Searching crystals of three elements for a target volume per atom

This search goes through 11 crystals of three elements one at a time, calculating the volume per atom with r2SCAN+rVV10 in the unnamed code, until one reaches 25.9 Å³ within 0.5 Å³. Known values of the mean atomic mass for the candidates are as follows.

| candidate | mean atomic mass (u) |
|---|---|
| ZrZnN2 (P3m1) | 46 |
| CdSnO2 (P2_1/m) | 66 |
| PbHCl2 (P2_1/c) | 70 |
| Na3V6N11 (P4bm) | 26 |
| Sc2Cl3F3 (P-6m2) | 32 |
| ZnPb2H6 (P2_1/c) | 54 |
| Sr2CuO3 (Immm) | 48 |
| Ca3MnO4 (P4/mmm) | 30 |
| ZrSeS (C2/m) | 67 |
| Co2As2O7 (C2/m) | 35 |
| LaIO (P4/nmm) | 94 |

For crystals of three elements, earlier results show that a higher mean atomic mass mostly goes with a larger volume per atom. The choice of candidate follows this. Starting with ZnPb2H6, we obtain 14.5 Å³. Too low. A higher mean atomic mass should help, so PbHCl2 (70 u) comes next, giving 25.7 Å³. This is the crystal sought, so the search ends here.